On the strain along [100] under uniaxial stress required for a given transverse strain of Ni4CuAgSn2 (P4/mmm)

Calculations with PET-OMat-S, performed in UPET 0.3.1, are used to determine the strain along [100] under uniaxial stress at which Ni4CuAgSn2 (P4/mmm) attains a transverse strain of 0.256 %, to within 0.050 %. The set of settings at which calculations were possible is limited to -1, -0.5, +0.5 and +1 %.

The search begins at +1 %, where the value obtained is -0.437 %. The value obtained so far is too low. Since a crystal that is stretched in one direction usually shrinks across it, the next run uses +0.5 %, which gives -0.205 %.

A linear estimate from the last two runs places the target near -0.49 %. The closest setting that can be used is -0.5 %, and there the value is 0.254 %. This lies within the tolerance around the target of 0.256 %, and the search ends after three runs.